# Zr2HfNb2N5 (R3m): determination of the strain along [0001] under uniaxial stress that yields a specified uniaxial stress

The aim is to find the strain along [0001] under uniaxial stress at which the uniaxial stress of Zr2HfNb2N5 (R3m) reaches 2.8 GPa, within 0.3 GPa. This is determined by calculations with r2SCAN in the unnamed plane-wave code. Runs can be carried out at -1, -0.5, +0.5 and +1 % and at no other settings.

An initial calculation at -1 % resulted in -2.9 GPa. It is known that more stretching needs more tensile stress. Because the current value is too low, +0.5 % was chosen next, and it yielded 1.5 GPa. A linear estimate from the last two results places the target near +0.94 %. The closest available setting is +1 %, which gave 3.0 GPa. The target of 2.8 GPa is thereby met within the tolerance, and the search was stopped.